My aim is a crystal among 12 crystals that contain magnesium with a formation energy of -2.027 eV/atom, give or take 0.080 eV/atom. I run PBEsol calculations in GPAW for one candidate after another. Earlier calculations already provide the mean nearest-neighbour distance of each candidate. I list these values here.

```
candidate        structure  mean nearest-neighbour distance (Å)
NaMgGa2Ge2            P3m1                               2.7332
MgZn3Si4O12             C2                               1.7072
MgHgO2                P3m1                               2.0329
CaMgH4              P4/mmm                               2.1462
RbMgHBr2              Pmmm                               2.5569
Mg2Hg4Te3Se3          P3m1                               2.6781
MgNiBi        half-Heusler                               2.6729
MgHf4Pt               C2/m                               2.9016
MgFeO2                R-3m                               2.0975
CaMgGe        half-Heusler                               2.9106
Mg3SbAsP4            P-43m                               2.5515
Mg2GeSnO6             C2/m                               1.9865
```

Among crystals that contain magnesium, earlier results show that a larger mean nearest-neighbour distance mostly goes with a higher formation energy. I let this guide which candidate to try. First I calculated MgFeO2, and the formation energy is -1.803 eV/atom. Above target, so the next candidate is Mg2GeSnO6, with a smaller mean nearest-neighbour distance of 1.9865 Å. It gives -2.067 eV/atom. With -2.067 eV/atom for Mg2GeSnO6, the target of -2.027 eV/atom is met. In all I made two runs.